This search looks among 11 crystals that contain sulfur for one whose band gap is 2.24 eV within 0.10 eV, calculating candidates one by one with HSE03 in VASP. The crystal structures used here had been relaxed beforehand with a different method, LDA. The table below gives the known mean atomic mass of each candidate.

\begin{tabular}{lr}
\hline
candidate & mean atomic mass (u) \\
\hline
GeSeS (Cc) & 61 \\
BiSb3Te4S2 (Cm) & 115 \\
HfPbS3 (Pnma) & 96 \\
ZrHfPb2S6 (Pmc2\_1) & 88 \\
HgS (wurtzite) & 116 \\
SnPbTeS (R3m) & 121 \\
GeSeS (P1) & 61 \\
MgS (wurtzite) & 28 \\
Zr3HfPb4S12 (Pm) & 83 \\
Lu2ScGaS6 (P-6m2) & 66 \\
InPS4 (I-4) & 46 \\
\hline
\end{tabular}

Earlier results for crystals that contain sulfur show that those with a higher mean atomic mass mostly have a smaller band gap, and this guided the choice of candidates.

For the first candidate, HfPbS3, the calculation gives 1.55 eV. With the result too low, the search moves to ZrHfPb2S6, whose mean atomic mass of 88 u is lower, and obtains 1.47 eV. With ZrHfPb2S6, the result moves away from the target despite the rule of thumb, so the mean atomic mass is not the only factor. The search goes on. To raise the result, we choose a crystal with a lower mean atomic mass, Lu2ScGaS6 at 66 u, which gives 1.44 eV. The result for Lu2ScGaS6 moved away from the target, against the rule of thumb, so the mean atomic mass is not all that counts. The search continues. Since the result lies below the target, we turn to a crystal with a lower mean atomic mass, namely InPS4 (46 u), which yields 3.20 eV. Since the result lies above the target, we turn to a crystal with a higher mean atomic mass, namely GeSeS (Cc) (61 u), which yields 2.31 eV. Its value matches the target of 2.24 eV within the tolerance, so this crystal is the one the search was looking for.